Which shear strain between [010] and [001] brings the band gap of BaSrZr2O6 (Amm2) to 5.301 eV, within 0.007 eV, was established by successive HSE06@PBE calculations with GPAW 26.7.0. The atomic positions and cell shapes had been optimized beforehand with PBEsol. Only the settings 0, +1.5, +3 and +4.5 % can be examined, as the runs are restricted to these values.

The first calculation, at +3 %, gives 5.238 eV. This is too low, and a single run does not show in which direction to move, so a second calculation is made at 0 %. It gives 5.163 eV. According to a linear estimate from the last two runs, the target lies near +5.5 %. At +4.5 %, the nearest setting available, the calculation yields 5.297 eV. That result falls within the tolerance, which brought the search to an end.